A search over the pressure for a wanted lattice parameter a of TiPbSO2 (P4/mmm)

At which pressure does the lattice parameter a of TiPbSO2 (P4/mmm) reach 3.920 Å, within 0.004 Å? This is answered by calculations with PBEsol in VASP. Within this protocol, a run can be made at each of 0, 2.5, 5 and 7.5 GPa, and at no setting outside this list.

A first calculation at 0 GPa returns 3.928 Å. The present result is too high, and pressure usually shortens the lattice parameters. This points to 5 GPa as the next setting. There the value comes out at 3.892 Å. The target is enclosed by the runs at 0 GPa and 5 GPa. A run at 2.5 GPa, inside that range, gives 3.909 Å. The target of 3.920 Å lies between the results for 0 GPa and 2.5 GPa, which are neighbouring settings, but neither result is within the tolerance. The closest is 0 GPa, with 3.928 Å. A straight line between the two results reaches the target at about 1.1 GPa.